A target defect formation energy among zinc vacancies

Calculations with r2SCAN in the unnamed plane-wave code are used to find which of 12 zinc vacancies has a defect formation energy of 3.617 eV. Candidates are taken one by one, and a deviation of up to 0.200 eV is accepted. The outward shift of the neighbours of each candidate is known from earlier calculations:

```
candidate    crystal structure                                      defect  mean outward shift of neighbours (Å)
Zn5Te3S2                   R3m  Zn vacancy (site 2 of 5), cell of 29 atoms                                 -0.21
Mg3ZnO4                   Cmmm                Zn vacancy, cell of 31 atoms                                  0.11
Ti2ZnCdO6                   R3                Zn vacancy, cell of 39 atoms                                  0.15
ZnCd3HgSe5                  Cm                Zn vacancy, cell of 39 atoms                                 -0.09
ZnCd3S4                  P-43m                Zn vacancy, cell of 31 atoms                                  0.01
RbZnF3        cubic perovskite                Zn vacancy, cell of 34 atoms                                  0.27
Zn2CdO3                 P6_3mc  Zn vacancy (site 1 of 2), cell of 47 atoms                                  0.19
ZnCuAgPt                  Pmm2                Zn vacancy, cell of 31 atoms                                 -0.03
ScZn3GaO6                  R3m  Zn vacancy (site 3 of 3), cell of 32 atoms                                  0.27
La2MgZn3Al4              P-4m2  Zn vacancy (4-fold site), cell of 29 atoms                                  0.03
Zn5TeSe3S                 Imm2  Zn vacancy (site 2 of 5), cell of 29 atoms                                 -0.23
MgZn3F8                   Immm  Zn vacancy (site 1 of 2), cell of 35 atoms                                  0.13
```

The search relies on a trend seen in earlier results for zinc vacancies. Those with a larger outward shift of the neighbours mostly have a higher defect formation energy. First comes the Zn vacancy in RbZnF3, with a defect formation energy of 7.649 eV. The result is above the target. A crystal with a smaller outward shift of the neighbours is next, the Zn vacancy in ZnCd3S4 at 0.01 Å, and it gives 4.822 eV. A linear estimate through the last two points gives an outward shift of the neighbours of about -0.10 Å. The nearest candidate still untried is the Zn vacancy in ZnCd3HgSe5, at -0.09 Å, and it gives 3.584 eV. That matches the target of 3.617 eV, so this is the crystal sought. The search stops here.